The aim is to find, among 14 crystals of three elements, one with a volume per atom of 10.62 Å³, within 0.60 Å³. Candidates are calculated one by one with PET-MAD-S 1.6 in UPET.

The mean atomic mass of each candidate is already known and is listed below.

| candidate | structure | mean atomic mass (u) |
|---|---|---|
| Zn2CdSe3 | Imm2 | 80.01 |
| Sn3PbO8 | Cmmm | 57.61 |
| WSiC2 | R3m | 58.99 |
| SrCd3F8 | Pm-3m | 48.07 |
| NaCuAs | P6_3/mmc | 53.82 |
| TaNbN2 | Pmmn | 75.47 |
| Nb3CN2 | Amm2 | 53.12 |
| SrLaCd4 | F-43m | 112.69 |
| Hf2Al3C4 | P6_3/mmc | 54.00 |
| HfPtGe | half-Heusler | 148.73 |
| Ge5SnN8 | F-43m | 42.42 |
| InIrBi | half-Heusler | 172.01 |
| V4N3O | Pm-3m | 32.72 |
| Sc3SnB | Pm-3m | 52.88 |

Among crystals of three elements, a higher mean atomic mass mostly goes with a larger volume per atom, according to earlier results. The search uses this.

For Hf2Al3C4, the first candidate, the volume per atom comes out as 11.74 Å³. To bring the value down, SrCd3F8 is taken next, with a lower mean atomic mass of 48.07 u. It gives 13.69 Å³. SrCd3F8 does not follow the rule of thumb: its result moved away from the target. Other factors besides mean atomic mass play a part. Since the value is above the target, a candidate with a lower mean atomic mass follows: V4N3O, at 32.72 u. Result: 8.73 Å³. Joining the last two results by a straight line, the target corresponds to a mean atomic mass near 38.57 u. Next is Ge5SnN8, at 42.42 u, giving 10.44 Å³. It matches the target of 10.62 Å³. Search complete after four runs.